This memo records a search among 11 crystals of space group P-3m1 for a Young's modulus of 189.1 GPa within 10.0 GPa, calculating one candidate at a time with PET-OMat-S in UPET 0.3.1. Volume per atom for each candidate, from earlier calculations:

| candidate | volume per atom (Å³) |
|---|---|
| MnCrSe2 | 18.9 |
| CoCuSn2 | 18.1 |
| BaMg2Bi2 | 35.2 |
| CdAuSn2 | 26.6 |
| Cr4Sn2CN | 13.0 |
| VCr2N3 | 8.8 |
| Pb6SeS5 | 27.5 |
| Cs2BaTiS4 | 30.1 |
| TlIr2Si2 | 17.4 |
| Mg2CrMoN4 | 9.3 |
| Ta2NbP3 | 16.3 |

Guide for crystals of space group P-3m1: a larger volume per atom mostly means a lower Young's modulus, according to earlier results.

1. BaMg2Bi2 is calculated first. Its Young's modulus is 47.1 GPa.
2. To raise the value, a crystal with a smaller volume per atom is taken: Pb6SeS5, at 27.5 Å³. Its result is 65.6 GPa.
3. Since the value falls short of the target, MnCrSe2 is chosen next for its smaller volume per atom of 18.9 Å³. Result: 65.8 GPa.
4. The result is below the target, so the next candidate has a smaller volume per atom: Mg2CrMoN4, at 9.3 Å³. It gives 424.4 GPa.
5. From a straight line through the two latest results, the target corresponds to a volume per atom of about 15.6 Å³. The next candidate is Ta2NbP3, at 16.3 Å³, with a result of 190.8 GPa.

This crystal satisfies the requirement, so no further candidates are checked. Total: five runs.